The goal is a minimum direct gap of 1.0 eV, within 0.1 eV, and the candidates are 9 crystals that contain bismuth. Calculations with PBE in Quantum ESPRESSO 7.5 are done for one candidate at a time.

From earlier calculations, the volume per atom is already known for each candidate. The values are as follows.

```
candidate           volume per atom (Å³)
LiZr2BiO6 (P4/mmm)                 14.10
NaBiSe2 (R-3m)                     27.64
ScBiTeO2 (I4mm)                    18.69
GaIn2BiSe6 (R3)                    26.88
NaTi2BiO6 (P4/mmm)                 11.86
TlBiTeSe (C2/m)                    33.25
ScBiO3 (P4mm)                      14.89
Li3Bi (P6_3/mmc)                   21.13
Ca2TaBiO6 (I4/m)                   14.42
```

The selection is guided by a trend seen in earlier results for crystals that contain bismuth: a larger volume per atom mostly comes with a smaller minimum direct gap. The first candidate is ScBiO3, and its minimum direct gap comes out at 2.2 eV. This is too high, so the next candidate has a larger volume per atom: GaIn2BiSe6, whose volume per atom is 26.88 Å³. It gives 0.9 eV. The result lies within the tolerance, which makes this the crystal the search set out to find.